We determine at what strain along [0001] under uniaxial stress the band gap of MgZnO2 (R-3m) comes to 3.88 eV within a tolerance of 0.01 eV. The calculations are carried out with HSEsol in the unnamed code. The geometries entering the calculations had been obtained earlier by relaxation with PBEsol. Within the present set of calculations, the setting can take only the values -2, -1, 0, +1 and +2 %, and values in between are not accessible.

Starting at 0 %, we obtain 4.01 eV. The first value is above the target, and to learn which direction to take, we perform a second run at -1 %, where the result is 4.07 eV.

Fitting a straight line to the last two results suggests a setting of about +2.2 %. The run at +2 %, which is closest to this estimate, gives 3.88 eV. The result therefore agrees with the target of 3.88 eV within the tolerance, and no further runs are needed.